We look for the pressure that brings the lattice parameter a of In2SbAs (P3m1) to 4.3446 Å, within 0.0060 Å, calculating each setting with r2SCAN in GPAW 26.7.0. We can only run the calculations at 0, 1.5, 3 and 4.5 GPa.

We start at 1.5 GPa and get 4.4147 Å. Because pressure usually shortens the lattice parameters and the current value is too high, the next setting to try is 3 GPa. This yields 4.3767 Å. A linear estimate based on the last two runs gives 4.3 GPa. Next is 4.5 GPa, the closest available setting, with a result of 4.3425 Å. This meets the target of 4.3446 Å within the tolerance. The search is complete.